We search 12 crystals of four elements for a minimum direct gap of 1.728 eV, allowing 0.100 eV either way. One candidate at a time, the minimum direct gap is calculated with r2SCAN in GPAW 26.7.0. The structures used here come from an earlier relaxation with PBE. The mean atomic mass of the candidates is already available and is listed here.

```
candidate    structure  mean atomic mass (u)
YAlGa4N6            Cm                    40
K2SnAs2S6          P-3                    49
Zr4Co4Sb3As      P-43m                    87
TiPbSO2           P4mm                    64
Ga2InB3N6         P3m1                    31
Rb4PdPtF12        R-3m                    48
GaIn3As2P2          Cm                    78
YScAl2O6         P-3m1                    28
SnPbTeSe           R3m                   133
AlGaSb2N4           Pm                    50
YGa4InN6            Cm                    47
Ba2YNbO6         Fm-3m                    55
```

For crystals of four elements, earlier results point to an opposite trend: a higher mean atomic mass mostly means a smaller minimum direct gap. That trend guides our choice.

The first candidate is GaIn3As2P2, and its minimum direct gap comes out at 0.334 eV. We are too low, which points to a crystal with a lower mean atomic mass. With 47 u, YGa4InN6 fits, and it gives 1.817 eV. With that, this crystal meets the target of 1.728 eV, and no further candidates need checking.